Using UPET with PET-OMat-S, we search for the pressure that brings the density of GaInSbAs (R3m) to 5.89 g/cm³ within 0.03 g/cm³. Calculations are available only at 0, 2, 4 and 6 GPa.

Starting from 0 GPa, the calculation gives 5.31 g/cm³.

4 GPa is chosen next because the value is too low and pressure raises the density. This run gives 5.71 g/cm³.

The last two results, joined by a straight line, meet the target at roughly 5.8 GPa. At 6 GPa, the nearest setting, the calculation yields 5.88 g/cm³.

This lies within the tolerance, and the search ends after three runs.

All runs described above are listed below in the order performed.

| pressure (GPa) | density (g/cm³) |
|---|---|
| 0 | 5.31 |
| 4 | 5.71 |
| 6 | 5.88 |